The question is which of 14 crystals that contain oxygen has a density of 8.176 g/cm³, to within 0.100 g/cm³. Candidates are calculated one after the other with MACE-MPA-0+D3(BJ) in MACE 0.3.16.

The mean atomic mass of each candidate needs no new calculation. It is given in the table below.

| candidate | structure | mean atomic mass (u) |
|---|---|---|
| NaCoO2 | P-3m1 | 28 |
| HfTiGe2O8 | P-1 | 42 |
| MgGeO3 | Pnma | 29 |
| LaLu5Sc2O12 | Cm | 65 |
| TiSiO4 | P6_3mc | 23 |
| Ba2Cl2O | Cmmm | 72 |
| MgZnSiO4 | I2_12_12_1 | 26 |
| NaLaZr2O6 | Cm | 44 |
| Te3SeO12 | P-1 | 41 |
| TaSbO5 | Amm2 | 55 |
| CsRbAs2O4 | Pmc2_1 | 54 |
| MgZnH4O4 | C2/m | 16 |
| Si3GeO8 | P2/m | 24 |
| YAlIn2O6 | R3 | 44 |

Earlier work on crystals that contain oxygen links the mean atomic mass to the density. Where the mean atomic mass is higher, the density is mostly higher as well. This guides the selection.

The first candidate is Te3SeO12. Its density comes out as 5.849 g/cm³.

This result is too low. A crystal with a higher mean atomic mass is taken next. This is LaLu5Sc2O12, with a mean atomic mass of 65 u, and it gives 8.165 g/cm³.

This is the crystal that was looked for. No further candidate needs to be examined.